We asked at which pressure the volume per atom of CdS (P6_3mc) reaches 24.2 Å³, to within 0.1 Å³, and answered this with Stillinger-Weber calculations in LAMMPS. Only the settings 0, 1.5, 3 and 4.5 GPa are accessible in these calculations.

We started at 0 GPa, which gives 24.8 Å³. Our value is too high. We know that pressure lowers the volume per atom, so the next setting to try is 3 GPa, and it yields 23.7 Å³. The linear estimate based on the last two runs is about 1.6 GPa. At 1.5 GPa, the nearest setting available, the result is 24.2 Å³. This is within the tolerance, so the search is complete.